### Target volume per atom of SiGe (I-4m2) and the corresponding strain along [110] under uniaxial stress

The task is to find the strain along [110] under uniaxial stress at which the volume per atom of SiGe (I-4m2) reaches 21.78 Å³, to within 0.02 Å³. Calculations with r2SCAN in GPAW 26.7.0 are used to answer it. Runs are limited to 0, +1, +2 and +3 %, and no intermediate settings are available.

The first run, at 0 %, gives 21.48 Å³. It is known that stretching a crystal usually gives it more volume. As the present value is too low, the next run uses +1 %, which returns 21.58 Å³. Drawing a straight line through the two most recent results puts the target near +3.0 %. At +3 %, the closest available setting, the result is 21.79 Å³. The target is met at +3 %, with 21.79 Å³. The search took three runs.